This search asks which strain along [111] under uniaxial stress gives BN (zinc blende) a volume per atom of 5.903 Å³, to within 0.010 Å³. Each step is an LDA calculation in CP2K. Each candidate setting must come from this list: -3, -1.5, 0, +1.5 and +3 %.

Starting at −3 %, we get 5.605 Å³.

The value so far is too low. Since stretching a crystal usually gives it more volume, the next run moves to −1.5 %, which gives 5.677 Å³.

A straight line through the last two runs reaches the target at about +3.2 %. The nearest available setting is +3 %, and it gives 5.901 Å³.

That meets the target of 5.903 Å³ within the tolerance, so no further runs are needed.